Finding the strain along [0001] under uniaxial stress that gives Co6Cu5Ru3 (P3m1) the mean nearest-neighbour distance I want

To find the strain along [0001] under uniaxial stress at which Co6Cu5Ru3 (P3m1) has a mean nearest-neighbour distance of 2.470 Å (within 0.001 Å), I ran a series of PBEsol calculations with VASP 6.6.1. Runs are only possible at -1, -0.5, 0, +0.5 and +1 %, so the answer has to come from one of those settings.

The first run, at 0 %, gives 2.478 Å. At this point the result is too high. We know that stretching a crystal usually moves its atoms apart, so the search moves to -1 %, and that run gives 2.466 Å. From a straight line through the last two runs, the target should be met at around -0.67 %. The closest setting is -0.5 %, and it gives 2.472 Å. The search ends without a match. Between -1 % and -0.5 %, two adjacent settings, the result passes through 2.470 Å, but neither falls within the tolerance. The nearer of the two is -0.5 %, giving 2.472 Å, and a linear estimate places the target near -0.67 %.